Among 11 crystals of space group I-4 that contain oxygen, we look for an electronic permittivity of 5.480. A deviation of up to 0.100 is accepted. Candidates are calculated one by one with PBEsol, using VASP.

Earlier calculations give the minimum direct gap of each candidate:

```
candidate   minimum direct gap (eV)
TiSiO4                         4.33
Hf2SiGeO8                      4.65
ZrHfSi2O8                      4.52
YV2AlO8                        2.06
ScAsO4                         4.66
VBO4                           2.96
ScPO4                          5.33
GeCO4                          5.17
ScSbO4                         3.55
GaNO4                          5.01
BaSrZrTiO6                     2.47
```

For crystals of space group I-4 that contain oxygen, a larger minimum direct gap mostly means a lower electronic permittivity. We use this to choose the next candidate. First candidate: ScAsO4. Result: 2.438. This is too low. So the next crystal should have a smaller minimum direct gap. We take YV2AlO8, with minimum direct gap 2.06 eV. It gives 5.691. A straight line through the last two results reaches the target at a minimum direct gap near 2.23 eV. The closest candidate still left is BaSrZrTiO6 (2.47 eV), which gives 5.536. This is the crystal we wanted. It took three runs.